The minimum direct gap across crystals of four elements and the choice of a candidate

The aim of this numerical experiment is to find, among 9 crystals of four elements, one whose minimum direct gap is 0.702 eV within 0.090 eV. The minimum direct gap is calculated with TPSSh in VASP, one candidate at a time. As a preliminary step, the crystal structures had been relaxed with r2SCAN, and these structures were then used unchanged. For every candidate the mean atomic mass is known in advance, and it is given in the table below.

| candidate | structure | mean atomic mass (u) |
|---|---|---|
| CuCNO | P6_3mc | 26.4 |
| AlIn2Cu3O6 | C2/m | 45.3 |
| CuSeCN | P6_3mc | 42.1 |
| Ga2CdSnAs4 | I-42m | 83.8 |
| AlGa2As2P | P3m1 | 57.9 |
| CuCSN | P6_3mc | 30.4 |
| Ga2CdGeAs4 | I-42m | 78.0 |
| ZnCu2GeSe4 | I-42m | 72.6 |
| Ga2CdSiAs4 | I-42m | 72.5 |

For crystals of four elements, earlier results indicate that a higher mean atomic mass mostly comes with a smaller minimum direct gap, so the next candidate is picked accordingly.

We begin with CuSeCN, and the calculation gives 2.894 eV. To bring the value down toward the target, a crystal with a higher mean atomic mass is chosen next: Ga2CdGeAs4, at 78.0 u, which gives 0.682 eV. This crystal thus meets the target within the tolerance, which concludes the search after two runs.